The task is to find the biaxial strain in the (001) plane at which the density of Sc2TaNbO8 (Pnc2) reaches 5.71 g/cm³, within 0.01 g/cm³. We answer this with r2SCAN calculations in VASP 6.6.1. In this workflow the setting can take the values -1.2, 0, +1.2 and +2.4 % and nothing in between.

The search begins with a run at 0 %, which gives 5.87 g/cm³.

So far the result is too high, and stretching a crystal usually lowers its density. The search therefore moves to +1.2 %, on the side that corrects this, and obtains 5.79 g/cm³.

The linear estimate from the last two runs is about +2.4 %, so the next run is at +2.4 %, the nearest available setting. It gives 5.71 g/cm³.

The result is within the tolerance, which ends the search.

All runs described so far are summarized below, listed in the order they were performed.

| strain (%) | density (g/cm³) |
|---|---|
| 0 | 5.87 |
| 1.2 | 5.79 |
| 2.4 | 5.71 |